## Finding the right biaxial strain in the (111) plane for a target volume per atom in Cs2PtI6 (Fm-3m)

For Cs2PtI6 (Fm-3m), I searched for the biaxial strain in the (111) plane that sets its volume per atom to 45.395 Å³, within 0.070 Å³, using SevenNet-0 in SevenNet 0.13.0. I could only run the calculations at 0, +0.8, +1.6 and +2.4 %, so the answer has to come from those settings.

I began with +0.8 %, which gives 45.196 Å³. So far the value was too low. It is well established that stretching a crystal usually gives it more volume, so the next setting to try was +1.6 %, and it gave 45.559 Å³. In the end no setting did the job. +0.8 % and +1.6 % are neighbours in the range, and the target of 45.395 Å³ lies between their results, but neither lands within the tolerance. The closer of the two is +1.6 %, with 45.559 Å³. A straight line between them would reach the target at about +1.24 %.